### The biaxial strain in the (0001) plane at which HfMoN2 (P-6m2) reaches a target volume per atom

We look for the biaxial strain in the (0001) plane that brings the volume per atom of HfMoN2 (P-6m2) to 12.142 Å³ within 0.060 Å³, calculating with PBEsol in CP2K. Within this protocol, a run can be made at each of -4.5, -3, -1.5 and 0 %, and at no setting outside this list.

At -1.5 %, the starting point, the calculation gives 12.030 Å³.

So far the result is too low. It is known that stretching a crystal usually gives it more volume. The search therefore continues with 0 %, and the calculation returns 12.318 Å³. The target of 12.142 Å³ lies between the results for -1.5 % and 0 %, which are neighbouring settings, but neither result is within the tolerance. The closest is -1.5 %, with 12.030 Å³. A straight line between the two results reaches the target at about -0.9 %.